Which biaxial strain in its plane gives Hf6TeSeS10 (single layer) a mean nearest-neighbour distance of 2.592 Å? We accept results within 0.001 Å. The calculations use GPAW with PBE. The available settings are 0, +1, +2 and +3 %. Runs at any other setting are not possible.

The first run, at 0 %, gives 2.572 Å. From physics we know that stretching a crystal usually moves its atoms apart. The current value is too low, so we move to +1 %. The result is 2.579 Å. The linear estimate from the last two runs is about +2.9 %. The closest setting we can use is +3 %. There the result is 2.592 Å. This is close enough to 2.592 Å. The search ends after three runs.

The next table gives every run from this text, from first to last.

| strain (%) | mean nearest-neighbour distance (Å) |
|---|---|
| 0 | 2.572 |
| 1 | 2.579 |
| 3 | 2.592 |